Here we search for the biaxial strain in the (100) plane at which the density of ZrPtS4 (P2/m) equals 5.83 g/cm³ to within 0.01 g/cm³, using PBE+D3(BJ) in VASP 6.6.1. The settings we can compute are limited to -1.6, -0.8, 0, +0.8 and +1.6 %.

Our first run is at +0.8 % and gives 5.78 g/cm³. The value so far is too low. Since stretching a crystal usually lowers its density, the next setting to try is -0.8 %, which gave 5.88 g/cm³.

From a straight line through the two latest points, the target should lie near 0.00 %. At 0 %, the nearest available setting, we get 5.83 g/cm³. This is close enough to the target of 5.83 g/cm³, and the search ends after three runs.

Here is a summary of all the runs above, listed in the order we ran them.

```
strain (%)  density (g/cm³)
0.8                    5.78
-0.8                   5.88
0                      5.83
```